For VAl3 (I4/mmm), the pressure is varied until the density reaches 4.04 g/cm³ within 0.02 g/cm³, with each run calculated by LDA in VASP 6.6.1. The choice is limited to 0, 3, 6 and 12 GPa, because runs were possible only at these settings.

We start at 0 GPa, which gives 3.89 g/cm³. Up to this point the value was too low. It is known that pressure raises the density, so the search moved to 3 GPa and obtained 3.97 g/cm³. The last two runs give a linear estimate of about 5.6 GPa. The nearest setting to this is 6 GPa, where the result is 4.05 g/cm³. This meets the target within the tolerance, which ended the search.